Maximum zone-centre phonon frequency without LO shift among crystals that contain antimony

Which of 9 crystals that contain antimony has a maximum zone-centre phonon frequency without LO shift of 108.8 cm⁻¹, within 20.0 cm⁻¹? The maximum zone-centre phonon frequency without LO shift is calculated with PET-MAD-S 1.6 in UPET, one candidate at a time. The volume per atom of each candidate, known from earlier calculations, is listed below.

| candidate | structure | volume per atom (Å³) |
|---|---|---|
| Sc2AlGaSb4 | P4/mmm | 25.1 |
| InBSbP | Pmm2 | 21.3 |
| Tl3SbTe3 | R3m | 37.2 |
| CuSbN2 | I-42d | 13.2 |
| B4Sb2PN | R3m | 13.5 |
| Bi2Sb2Te5Se | Pm | 34.2 |
| La4Bi3Sb | Pm-3m | 36.4 |
| ScVSbP | P6_3mc | 18.5 |
| Pt2Bi3Sb | R-3 | 25.1 |

The choice is guided by earlier results for crystals that contain antimony, in which a larger volume per atom mostly coincides with a lower maximum zone-centre phonon frequency without LO shift.

For the first candidate, Sc2AlGaSb4, the maximum zone-centre phonon frequency without LO shift comes out as 219.6 cm⁻¹. Above the target, the search moves to a larger volume per atom and takes Bi2Sb2Te5Se (34.2 Å³). This gives 172.2 cm⁻¹. This lies above the target. With its larger volume per atom of 36.4 Å³, La4Bi3Sb is calculated next and gives 100.8 cm⁻¹. The crystal matches the target value 108.8 cm⁻¹ within the tolerance, which ends the search.